Adjusting the strain along [11-20] under uniaxial stress to obtain a chosen volume per atom for Ga8Te2Se5S (P3m1)

This study searches for the strain along [11-20] under uniaxial stress that brings the volume per atom of Ga8Te2Se5S (P3m1) to 25.34 Å³, to within 0.01 Å³, using PBE+D3(BJ) calculations in GPAW. Runs can be performed at -1.5, -1, -0.5 and 0 %, and at no settings in between.

The search begins at -1 %, with a result of 25.42 Å³. At this point the result is too high. It is known that stretching a crystal usually gives it more volume. This points the search toward -1.5 %, where the value is 25.35 Å³. Since this falls within the tolerance, the search is finished.